The question addressed here is which biaxial strain in the (001) plane gives TiO2 (P4_2/mnm) a maximum zone-centre phonon frequency without LO shift of 806 cm⁻¹, to within 3 cm⁻¹. Runs are carried out with PBE in SIESTA 5.4.2. Runs may be carried out at -1.5, -0.75, 0, +0.75 and +1.5 %, and at no other settings.

The search begins at 0 %, where the value is 777 cm⁻¹. The value is too low. With only one point there is no indication of direction, so a second run follows at +1.5 %, giving 751 cm⁻¹. A straight line through the last two runs reaches the target at about -1.67 %. The nearest available setting is -1.5 %, which gives 806 cm⁻¹. This is within tolerance of the target, so the search ends here.

The following table sets out all of the runs above, in the order in which they were performed.

| strain (%) | max. phonon at Γ, no LO shift (cm⁻¹) |
|---|---|
| 0 | 777 |
| 1.5 | 751 |
| -1.5 | 806 |